**Finding the biaxial strain in the (010) plane that gives Ta3NbN4 (Imm2) a chosen mean nearest-neighbour distance**

This part searches for a value of the biaxial strain in the (010) plane that brings the mean nearest-neighbour distance of Ta3NbN4 (Imm2) to 2.2196 Å. Results within 0.0007 Å count as a match. The method is r2SCAN, and the program is VASP 6.6.1. Results can be computed for -0.5, 0, +0.5 and +1 %, but not for any other setting.

At 0 %, the first run gives 2.2245 Å. So far the result is too high. Since stretching a crystal usually moves its atoms apart, the next setting should be -0.5 %. The run with -0.5 % gives 2.2200 Å. This result is within the tolerance of the target. The search ends here.